The question is at which biaxial strain in its plane the film height of WMoTe2S2 (single layer) comes to 3.788 Å, within 0.006 Å. It is settled by PBE calculations run in GPAW. Calculations are available at 0, +1, +2 and +4 % and at no other settings.

The first run, at +1 %, gives 3.812 Å. That is too high, and one run does not show which way to go, so a second run is made at +4 %. It gives 3.729 Å. A straight line through the last two runs reaches the target at about +1.9 %. The nearest available setting is +2 %, which gives 3.784 Å. Target reached within the tolerance after three runs, so no further runs are needed.

All runs above, in order of execution:

```
strain (%)  height (Å)
1                3.812
4                3.729
2                3.784
```